This search covers 17 crystals of space group P6_3/mmc and looks for a mean nearest-neighbour distance of 3.119 Å within 0.040 Å, using r2SCAN as implemented in GPAW 26.7.0 for one candidate after another. The table below lists the mean atomic mass of each candidate, which is already known.

| candidate | mean atomic mass (u) |
|---|---|
| LuAlO3 | 50 |
| HfTi3 | 81 |
| InBiSb | 149 |
| Al5Co2 | 36 |
| RbO | 51 |
| BaIn2P2 | 86 |
| YTaN2 | 74 |
| NbMoN2 | 54 |
| NaCuAs | 54 |
| BaCuSb | 108 |
| NbW2C3 | 83 |
| HfV4C3 | 52 |
| MgTe2 | 93 |
| Ga3Ge | 70 |
| SnTe | 123 |
| Cs3AuS | 126 |
| BaRuO3 | 57 |

To pick candidates we lean on earlier results for crystals of space group P6_3/mmc: those with a higher mean atomic mass mostly have a larger mean nearest-neighbour distance.

For HfTi3, the first candidate, the mean nearest-neighbour distance is 2.919 Å. Too low. The next candidate is MgTe2, with a higher mean atomic mass of 93 u, and it gives 2.834 Å. The value for MgTe2 moved the wrong way, which shows that the mean atomic mass is not the whole story. We keep going. To bring the value up we choose a higher mean atomic mass: SnTe has 123 u and gives 3.111 Å. The result lies within the tolerance, so this crystal is the one we wanted.